### Finding the pressure at which Ta5NbN6 (Cm) reaches a target lattice parameter c

The lattice parameter c of Ta5NbN6 (Cm) is to be brought to 5.1887 Å, within 0.0050 Å, by choosing the pressure. The calculations use CP2K 2026.2 with PBE. Calculations can be done at 0, 5, 10 and 20 GPa and at no other setting.

The first run, at 0 GPa, gives 5.2159 Å.

It is known that pressure usually shortens the lattice parameters. With the current value too high, the search continues at 10 GPa, which yields 5.1587 Å.

The last two runs, joined by a straight line, point to about 4.8 GPa. At 5 GPa, the nearest setting available, the result is 5.1864 Å.

This is within the tolerance, and the search ends.